The question is which of 13 crystals that contain mercury has a volume per atom within 0.5 Å³ of 18.9 Å³. WC calculations in SIESTA 5.4.2 are done for one candidate at a time.

Known values of mean atomic mass for each candidate are given in the table.

| candidate | mean atomic mass (u) |
|---|---|
| MgHgO2 (R-3m) | 64 |
| Zn3HgTe2S2 (P3m1) | 90 |
| HgS (P6_3mc) | 116 |
| MgHgSi2S5O (P1) | 46 |
| Zn4HgSe2S3 (Cm) | 72 |
| HgSbSe2 (R-3m) | 120 |
| MgHgSi2S6 (R3) | 47 |
| ZnHgSeS (P3m1) | 94 |
| Hg3Pb3Se4S2 (P4mm) | 134 |
| MgHg2TeSe2 (Immm) | 119 |
| LiGa3Hg3Bi (P4mm) | 128 |
| LiHgSnSb2 (P-4m2) | 114 |
| Cd3HgTe2S2 (P3m1) | 107 |

Among crystals that contain mercury, a higher mean atomic mass has mostly gone together with a larger volume per atom in earlier results, and the choice was made accordingly.

Starting with MgHgSi2S5O, the calculated volume per atom is 17.5 Å³. Too low a value calls for a higher mean atomic mass. The next candidate, MgHgSi2S6 with 47 u, gives 18.7 Å³. The search ends here, as this crystal fits the target. In total, two runs were made.